### Elastic constant C11 across crystals of space group P6_3/mmc: search for a target value

Which of 10 crystals of space group P6_3/mmc has an elastic constant C11 of 318 GPa, within 20 GPa? The elastic constant C11 is calculated with PBEsol in the unnamed code, one candidate at a time. The mean nearest-neighbour distance of each candidate is known from earlier calculations, as listed below.

\begin{tabular}{lr}
\hline
candidate & mean nearest-neighbour distance (Å) \\
\hline
MoN & 2.146 \\
Ga2CS & 2.271 \\
LuTaN2 & 2.234 \\
Zr2RuSi & 2.709 \\
Zr2InC & 2.500 \\
Ti2RuC & 2.237 \\
Nb2RuC & 2.310 \\
Zn2AlInO5 & 1.947 \\
BaAgBi & 3.110 \\
In3Co & 2.566 \\
\hline
\end{tabular}

Earlier results for crystals of space group P6_3/mmc show that those with a larger mean nearest-neighbour distance mostly have a lower elastic constant C11. This guides the choice. The first candidate is MoN, and its elastic constant C11 comes out as 653 GPa. Since the result exceeds the target, Zr2RuSi follows, with a larger mean nearest-neighbour distance of 2.709 Å, and yields 132 GPa. Drawing a straight line through the last two points suggests a mean nearest-neighbour distance of roughly 2.508 Å, so Zr2InC (2.500 Å) is next. It gives 266 GPa. From the last two results, a straight line points to a mean nearest-neighbour distance near 2.419 Å. Running Nb2RuC, at 2.310 Å, gives 391 GPa. Between 2.310 Å and 2.500 Å is where the mean nearest-neighbour distance of the wanted crystal should lie, judging by the results so far and the rule used for the search. No untried candidate lies in that range, so the search ends without a result. The closest value, 266 GPa, belongs to Zr2InC.